Using UPET 0.3.1 at the PET-OMat-S level, we search for the pressure at which the density of La2ScFeO6 (P4/mmm) equals 6.60 g/cm³ within 0.02 g/cm³. Calculations could be carried out only at 0, 3, 6 and 9 GPa.

At 6 GPa, the first result is 6.49 g/cm³. The value obtained so far is too low. Since pressure raises the density, the next run used 9 GPa, which gave 6.60 g/cm³. The value thus meets the target of 6.60 g/cm³ within the stated tolerance, and the search ends here after two runs.